## Dependence of the volume per atom of MoTeSe (P-6m2) on the biaxial strain in the (0001) plane

The question is at which biaxial strain in the (0001) plane the volume per atom of MoTeSe (P-6m2) reaches 21.66 Å³, within 0.07 Å³. Calculations with LDA in CP2K 2026.2 provide the answer. Only the settings -4.5, -3, -1.5 and 0 % can be examined, as the runs are restricted to these values.

At −3 %, the initial run yields 21.16 Å³. It is known that stretching a crystal usually gives it more volume. As the result so far was too low, the search continued with 0 %, yielding 22.10 Å³. According to a linear estimate from the last two runs, the target lies near −1.4 %. At −1.5 %, the nearest setting available, the calculation yields 21.63 Å³. This is close enough to the target of 21.66 Å³, and the search ended after three runs.

The complete series of runs, in the order in which it was carried out, is given in the following table.

| strain (%) | volume per atom (Å³) |
|---|---|
| −3 | 21.16 |
| 0 | 22.10 |
| −1.5 | 21.63 |